# Search for a target maximum zone-centre phonon frequency without LO shift among crystals of three elements

Among 10 crystals of three elements, one with a maximum zone-centre phonon frequency without LO shift of 3172.7 cm⁻¹ within 30.0 cm⁻¹ is sought. Each candidate is calculated separately using PET-OMat-S+D3(BJ) in UPET.

The table below lists the volume per atom of each candidate, taken from earlier calculations.

| candidate | volume per atom (Å³) |
|---|---|
| Mg3HgTe4 (P-43m) | 33.5 |
| H4C8N (P-1) | 10.0 |
| GaCuSe2 (I-42d) | 21.7 |
| TaNbN2 (C2) | 10.8 |
| TaSbBr8 (P2/m) | 31.4 |
| YClO (P4/nmm) | 16.6 |
| Si7SnC8 (Cm) | 10.9 |
| AuBiCl4 (C2/m) | 29.2 |
| Al4Se3S (Cm) | 23.7 |
| GeSeS (P6_3mc) | 21.2 |

For crystals of three elements, earlier results indicate that the maximum zone-centre phonon frequency without LO shift is mostly lower when the volume per atom is larger. This rule guided the next choice.

1. Starting with Si7SnC8, the calculated maximum zone-centre phonon frequency without LO shift is 928.5 cm⁻¹.
2. Since the value is too low, the next candidate should have a smaller volume per atom. H4C8N (10.0 Å³) is chosen and gives 3153.2 cm⁻¹.

The search ends here, as this crystal fits the target. In total, two runs were made.